I ask which of 11 crystals of space group P4/nmm has a band gap of 10.031 eV, within 0.400 eV, and calculate the band gap one candidate at a time with GLLB-SC in GPAW. The geometries come from an earlier relaxation with PBE, not from the method used for the properties.

Each candidate's mean atomic mass is known in advance, as listed in the following table.

```
candidate,mean atomic mass (u)
CaClF,31.5
BaClF,63.9
WO3,58.0
PbClF,87.2
SrHBr,56.2
NaMgAs,40.7
PBrF4,31.1
BaCdBiF,119.4
SrClF,47.4
PbBrCl,107.5
BaCdSbF,97.6
```

Earlier results for crystals of space group P4/nmm show that those with a higher mean atomic mass mostly have a smaller band gap. I use this trend to guide the choice of the next candidate. PbBrCl is calculated first and gives 5.003 eV. Since the value is too low, the next candidate should have a lower mean atomic mass. I take BaClF (63.9 u), which yields 9.567 eV. A linear estimate from the last two points gives a mean atomic mass of about 59.5 u. I therefore calculate WO3, with 58.0 u the closest remaining, and get 2.084 eV. The value for WO3 runs against the expected trend, so I cannot rely on the mean atomic mass alone. With the result below the target, I move to CaClF, whose mean atomic mass of 31.5 u is lower. The calculation gives 9.818 eV. The value agrees with 10.031 eV within the tolerance, so this crystal is the answer to the search.